# Setting the strain along [11-20] under uniaxial stress to reach a target density in ZrN (NiAs type)

At which strain along [11-20] under uniaxial stress does the density of ZrN (NiAs type) come to 7.594 g/cm³, within 0.006 g/cm³? We answered this with LDA calculations in GPAW. Only -1.5, -0.75, 0, +0.75 and +1.5 % are available as settings for the runs.

Starting at 0 %, we obtain 7.628 g/cm³.

It is known that stretching a crystal usually lowers its density. The result so far was too high, so the next setting was +0.75 %. This gave 7.596 g/cm³.

The target was 7.594 g/cm³, and this result is within the tolerance. The search ended after two runs.